Calculations with HISS in the unnamed plane-wave code are used to determine the pressure at which CS2 (rutile) reaches a band gap of 3.19 eV, allowing a deviation of 0.08 eV. Before these calculations were carried out, the crystal structures had been relaxed with a different method, HSE06+D3. Calculations are available only at 0, 2, 4 and 6 GPa, so the answer can be given only in terms of these settings.

At 0 GPa, the initial run produces 4.43 eV. The opening run used a setting at the limit of the range, and its value turned out to be too high. This left only one side of the range open, so the search moved on to 4 GPa, where the value was 3.21 eV. This lies within the tolerance of the target, and the search therefore ends here.